The question is which of 10 crystals of space group Cm that contain arsenic has a minimum direct gap of 1.036 eV, within 0.050 eV. I calculated the minimum direct gap for one candidate at a time, with r2SCAN in VASP.

The volume per atom of every candidate is already known from earlier calculations. I have listed them below.

```
candidate      volume per atom (Å³)
Al3GaIn2As3P3                 23.28
AlGa3InSbAs4                  25.11
Al2In4Sb3As3                  29.61
AlIn2AsP2                     24.62
AlGa5As6                      22.77
Ga4As3F3                      18.59
Al6SbAs2P3                    22.60
Ga3InSbAs3                    25.59
Al2In3As3P2                   24.97
B3AsP2                        12.29
```

I went by a trend seen in earlier results for crystals of space group Cm that contain arsenic. Those with a larger volume per atom mostly have a smaller minimum direct gap. The search began with B3AsP2. That gives 1.540 eV. The value is too high. Next came Ga4As3F3, with a larger volume per atom of 18.59 Å³. That gives 1.321 eV. A straight line through the last two points suggests a volume per atom of about 26.79 Å³. So I took Ga3InSbAs3, at 25.59 Å³, the closest remaining match. That gives 0.336 eV. The last two results, on a straight line, reach the target at a volume per atom near 20.62 Å³. Among the candidates left, Al6SbAs2P3 is nearest with 22.60 Å³. It comes out at 1.138 eV. Joining the last two results with a straight line, the target falls at a volume per atom of about 22.98 Å³. Of the remaining crystals, AlGa5As6 is closest, at 22.77 Å³. It gives 1.068 eV. That settles it, after five runs in total.